At which strain along [110] under uniaxial stress does the band gap of CdPbF4 (P4/mmm) reach 4.40 eV, within 0.01 eV? We answer this with calculations using HSE06@PBE in GPAW. Structure relaxation was done separately, with PBE. Settings in between cannot be run. The allowed settings are -1.5, 0, +1.5 and +3 %.

The first setting tried is 0 %. It yields 4.38 eV. The value is too low. To find the direction, we try +1.5 %. This gives 4.34 eV. The result drifted from the target. So we turn around and run at −1.5 %. It gives 4.40 eV. The value lies within the tolerance. We stop after three runs.

The table below lists all runs described above, in the order in which they were made.

| strain (%) | band gap (eV) |
|---|---|
| 0 | 4.38 |
| 1.5 | 4.34 |
| −1.5 | 4.40 |